GeSn3C2 (I-4m2): the strain along [110] under uniaxial stress that gives a uniaxial stress of 2.05 GPa within 0.20 GPa is sought. Each run uses PET-OMAD-S in UPET 0.3.1. We can compute at -2, -1, +1 and +2 %, and at no setting in between.

The first calculation, at -1 %, returns -0.90 GPa. Current result: too low. Because more stretching needs more tensile stress, +1 % is the setting to try next. The run gives 1.00 GPa. Drawing a line through the last two results gives about +2.1 %. At +2 % the result is 1.99 GPa. The target is met within tolerance after three runs. No further runs.